Runs at different values of the pressure were performed with PBEsol in VASP in order to bring the volume per atom of CaTe (rock salt) to 28.4 Å³, within 0.2 Å³. Runs can be carried out at 0, 2, 4, 6 and 8 GPa and at no other settings.

The search is started at 0 GPa, which yields 31.2 Å³.

The last value was found to be too high. This points to the side of 4 GPa, because pressure lowers the volume per atom, and a value of 28.8 Å³ was obtained with that setting.

Since the last step was in the right direction but insufficient, the setting is moved on to 6 GPa, giving 27.8 Å³.

No setting was found within the tolerance. The target, 28.4 Å³, falls between the values for the neighbouring settings 4 GPa and 6 GPa, of which 4 GPa comes closest with 28.8 Å³. A straight line between them gives the target at approximately 4.8 GPa.